Reaching a target uniaxial stress in Ge3Sn (P6_3mc) by varying the strain along [0001] under uniaxial stress

The task is to find the strain along [0001] under uniaxial stress that brings the uniaxial stress of Ge3Sn (P6_3mc) to 1.90 GPa, within 0.40 GPa. Each run is an LDA calculation in CP2K. Only the settings -3, -1.5, +1.5 and +3 % are open to us.

The first run, at +3 %, gives 3.65 GPa. At this point the value is too high. A known fact helps here: more stretching needs more tensile stress. It points the search toward -1.5 %. The value for -1.5 % is -2.02 GPa. A straight line through the last two runs reaches the target at about +1.6 %. The nearest available setting is +1.5 %. It gives 1.90 GPa. This falls within the tolerance. No further runs are needed.